Here the task is to tune the biaxial strain in the (001) plane until the strain normal to the plane of YNiBi (half-Heusler) is 1.524 %, within 0.100 %. The runs are done with PBE in GPAW. You can only run the calculation at the following settings: -3, -1.5, +1.5 and +3 %.

The calculation at -1.5 % comes out at 0.741 %. The current value is too low. We know that a crystal that is stretched in a plane usually gets thinner across it. That points to -3 % as the next setting, and it gives 1.562 %.

We are within the tolerance now, so the search stops here after two runs. For exactly 1.524 %, interpolating between the runs gives a setting of about -2.93 %.